Calculations with PBEsol in GPAW are made one candidate at a time, to find which of 12 films that contain oxygen has an ionisation energy of 7.3 eV, within 0.2 eV. Earlier calculations already give the mean nearest-neighbour distance of each candidate, as the table shows.

| candidate | crystal structure | film | mean nearest-neighbour distance (Å) |
|---|---|---|---|
| ZrTiO4(100) | C2 | 9.7 Å | 1.886 |
| In2O3(0001) | P3_121 | 4.9 Å | 2.030 |
| ZrO2(001) | – | 8 Å, O at the surface | 1.987 |
| BaSr2O3(10-10) | P-3m1 | 9.6 Å | 2.389 |
| SiO2(100) | rutile | 4.2 Å | 1.706 |
| NaGeNO(100) | Pca2_1 | 11.2 Å | 1.894 |
| AlCoO3(11-20) | R-3 | 4.8 Å | 1.815 |
| LaSO(110) | Cmce | 8.0 Å | 2.196 |
| MgV2O6(110) | C2/m | 9.8 Å | 1.718 |
| Sc2TeSeO(11-20) | R3m | 3.7 Å | 2.321 |
| HfSnO4(010) | P2_1/c | 7.2 Å | 2.005 |
| Al2O3(100) | C2/m | 5.8 Å | 1.796 |

Earlier results for films that contain oxygen show that those with a larger mean nearest-neighbour distance mostly have a lower ionisation energy, which helps guide the choice.

Starting with BaSr2O3(10-10), the calculation gives 2.7 eV. To bring the value up, a crystal with a smaller mean nearest-neighbour distance is chosen: Al2O3(100), at 1.796 Å. It gives 7.0 eV. A straight line through the last two results puts the target at a mean nearest-neighbour distance of about 1.755 Å. Of the candidates left, MgV2O6(110) comes nearest (1.718 Å), and it gives 7.4 eV. This crystal fits, and the search ends here.